This entry searches for the share of S replaced by Te at which the lattice parameter c of Mg2ZnHgS4 (I-42m) is 12.5337 Å, allowing 0.1000 Å. PBEsol calculations in the unnamed plane-wave code supply the values. The setup allows runs at 0, 25, 50, 75 and 100 %, with no settings in between or beyond these.

The run at 75 % comes out at 12.2288 Å. The result lies below the target, and the direction is not yet known. A run at 50 % gives 11.7789 Å. The straight line through the two latest points crosses the target at roughly 92 %. At 100 %, the nearest setting, the value is 12.7089 Å. Result: no suitable setting. 75 % and 100 % are adjacent, and the target of 12.5337 Å falls between their values, though neither is within the tolerance. Of the two, 100 % is closer, giving 12.7089 Å. Linear interpolation suggests the target would be met at about 91 %.